The question was which of 12 crystals of space group Fmm2 reaches a volume per atom of 17.523 Å³ within 0.600 Å³, and we answered it by calculating one candidate at a time with PBEsol in GPAW 26.7.0. The table gives the known mean atomic mass of every candidate.

| candidate | mean atomic mass (u) |
|---|---|
| Cs2Ag2Br3Cl3 | 82.8 |
| Na2OsBr3Cl3 | 64.7 |
| Li2Ga2TeSe3 | 64.7 |
| Nb3Co2Mo | 82.1 |
| FeCu2SnS4 | 53.7 |
| Zn4Cd2Hg2P4Br3Cl | 80.4 |
| AlIn3Sb2As2 | 95.6 |
| Mg2Ge2SeC2S | 41.1 |
| TaNbWSi6 | 69.6 |
| Rb2OsBr3Cl3 | 78.6 |
| K2OsBr3Cl3 | 68.3 |
| Ga4GeSb2Te | 90.3 |

For crystals of space group Fmm2, earlier results show a larger volume per atom mostly where the mean atomic mass is higher, so this trend guides the search.

We started with Zn4Cd2Hg2P4Br3Cl, which gives 25.388 Å³.

The value is above the target, and the next candidate therefore has a lower mean atomic mass. For Na2OsBr3Cl3, with 64.7 u, the result is 27.338 Å³.

The outcome for Na2OsBr3Cl3 runs against the rule of thumb, showing that the mean atomic mass does not account for everything. The search continued. Since the result is too high, we chose Mg2Ge2SeC2S, whose mean atomic mass is lower at 41.1 u, and obtained 17.389 Å³.

With this the target of 17.523 Å³ is met within the tolerance, and this crystal is the answer.